**The biaxial strain in the (10-10) plane at which GaN (wurtzite) reaches the wanted maximum zone-centre phonon frequency without LO shift**

The maximum zone-centre phonon frequency without LO shift of GaN (wurtzite) should come to 629.9 cm⁻¹, within 2.0 cm⁻¹. I searched for the biaxial strain in the (10-10) plane that does this, using PBE in VASP 6.6.1. We can only run it at 0, +0.8, +1.6 and +2.4 %.

I started at 0 %. That gave 653.5 cm⁻¹. The first run used a setting at one end of the range, and its value was too high. So only settings on one side are left. Next I tried +1.6 %. It gives 629.6 cm⁻¹. This lies within the tolerance of the target. The search took two runs. Between the runs, an interpolation puts exactly 629.9 cm⁻¹ near +1.580 %.